# Mg2Zn2Hg3Te7 (Cm): share of Te replaced by Sb required for a given lattice parameter a

Calculations with HSE06 in the unnamed plane-wave code are used to find the share of Te replaced by Sb at which the lattice parameter a of Mg2Zn2Hg3Te7 (Cm) equals 19.97 Å to within 0.01 Å. No settings other than 0, 4.76, 7.14 and 14.29 % can be run.

At 4.76 %, the first calculation yields 19.86 Å.

The value falls short of the target. To establish which way to go, a run at 7.14 % follows. It gives 19.90 Å.

A straight line through the two latest points meets the target near 11.3 %, so 14.29 % is chosen. Result: 19.97 Å.

The search ends here, since the result is close enough to the target. Total: three runs.